Searching copper-doped crystals for a given maximum gap near the Fermi level

We want to find, among 8 copper-doped crystals, one with a maximum gap near the Fermi level of 0.42 eV (within 0.02 eV). Each candidate is calculated in turn using rVV10 in the unnamed code. For each candidate we already have the distance to the site's neighbours from earlier calculations:

| candidate | crystal structure | defect | mean distance to neighbours (Å) |
|---|---|---|---|
| Sb2S3 | Pnma | Cu-doped, cell of 40 atoms | 2.449 |
| SnPbTeSe | R3m | Cu-doped, cell of 28 atoms | 3.122 |
| MoSe2 | P6_3/mmc | Cu-doped, cell of 24 atoms | 2.577 |
| GeSe | Pnma | Cu-doped, cell of 32 atoms | 2.365 |
| HgO | Pnma | Cu-doped, cell of 32 atoms | 1.915 |
| InSe | R3m | Cu-doped, cell of 28 atoms | 2.766 |
| GeS | Pnma | Cu-doped, cell of 32 atoms | 2.234 |
| SiSe2 | Ibam | Cu-doped, cell of 36 atoms | 2.378 |

To choose the next candidate, it helps that for copper-doped crystals a larger distance to the site's neighbours has mostly gone with a smaller maximum gap near the Fermi level in earlier results.

First up is Cu-doped GeS, and its maximum gap near the Fermi level is 1.20 eV. The value is above the target. A crystal with a larger distance to the site's neighbours is needed, so I took Cu-doped SnPbTeSe (distance to the site's neighbours of 3.122 Å), and it gives 0.41 eV. With this result the crystal counts as a match for 0.42 eV, and no further candidates need to be checked.